Among 13 crystals of three elements, one with a linear thermal expansion coefficient at 300 K of 51.9 ×10⁻⁶/K (tolerance 0.7 ×10⁻⁶/K) is sought. Each candidate is calculated separately, PBEsol in VASP 6.6.1.

From earlier calculations, the bulk modulus of each candidate is known:

| candidate | bulk modulus (GPa) |
|---|---|
| ScAl2N3 (P3m1) | 176 |
| MgCd2Se3 (P3m1) | 51 |
| AlGa2N3 (P3m1) | 193 |
| Mg2TeSe (P-4m2) | 42 |
| TiAlAu2 (Heusler) | 157 |
| Li2AlAg (F-43m) | 56 |
| YRu2Si2 (I4/mmm) | 164 |
| HfPdSi (half-Heusler) | 160 |
| MgNiAs (half-Heusler) | 103 |
| TaW2Mo (Pmmm) | 286 |
| ScAlIn2 (P4/mmm) | 73 |
| NbRuSi (half-Heusler) | 199 |
| CsRb2Cl3 (P-3m1) | 19 |

The choice of candidates follows a trend seen earlier for crystals of three elements. Those with a higher bulk modulus mostly have a smaller linear thermal expansion coefficient at 300 K.

TiAlAu2 is calculated first and gives 13.6 ×10⁻⁶/K. The result is too low. Moving to a lower bulk modulus, CsRb2Cl3 at 19 GPa gives 51.6 ×10⁻⁶/K. The result is close enough to 51.9 ×10⁻⁶/K, and the search ends with this crystal.